Search for the strain along [11-20] under uniaxial stress at which W2MoC3 (P-6m2) reaches a target volume per atom

The target is a volume per atom of 10.456 Å³ for W2MoC3 (P-6m2), with an accepted deviation of 0.009 Å³. The required strain along [11-20] under uniaxial stress is found from a series of PET-OMat-S calculations in UPET. Calculations can be performed only at -1, 0, +1 and +2 %.

A first calculation at 0 % yields 10.519 Å³. So far the result is too high. It is known that stretching a crystal usually gives it more volume. The search is therefore moved to −1 %, and 10.454 Å³ is obtained. This result is accepted as within the tolerance, and the search is concluded.